Which biaxial strain in its plane puts the band gap of WMoS4 (single layer) at 2.018 eV, allowing 0.030 eV either way? Runs with GLLB-SC in GPAW provide the answer. Before these calculations, the structures had already been relaxed with LDA. Runs were possible at a fixed set of values, namely 0, +0.75, +1.5 and +2.25 %.

We start at 0 %. The result is 2.528 eV. Starting at one end of the range gave a value above the target. The search can now only go in one direction. It continues with +0.75 %. The result there is 2.420 eV. Right direction, not far enough. The search continues at +2.25 %, which yields 2.007 eV. This result is close enough to the target of 2.018 eV. The search is over after three runs.